# Selecting among crystals of space group Pnnm by density of states near the Fermi level

Here the aim is to find, among 11 crystals of space group Pnnm, one with a density of states near the Fermi level of 0.621 states/eV per atom, within 0.010 states/eV per atom. The calculations use LDA in VASP 6.6.1 and cover one candidate at a time.

For each candidate, the mean nearest-neighbour distance is already known from earlier calculations. The following table gives these values.

\begin{tabular}{lr}
\hline
candidate & mean nearest-neighbour distance (Å) \\
\hline
PtSi2 & 2.38 \\
PtSn2 & 2.66 \\
Hf2CN & 2.25 \\
FeHS2 & 1.73 \\
FeHSe2 & 1.86 \\
WMoN2 & 2.15 \\
CoSb2 & 2.50 \\
Co2C & 1.87 \\
PtGe2 & 2.49 \\
Ti2CN & 2.10 \\
CuAuSn2 & 2.65 \\
\hline
\end{tabular}

For crystals of space group Pnnm, a larger mean nearest-neighbour distance mostly goes with a lower density of states near the Fermi level. The search uses this as a guide.

First, Ti2CN is calculated. The result is 0.448 states/eV per atom.

This is too low. So the next candidate should have a smaller mean nearest-neighbour distance. It is FeHS2, with a mean nearest-neighbour distance of 1.73 Å. It gives 0.620 states/eV per atom.

That matches the target. No further crystal needs to be checked.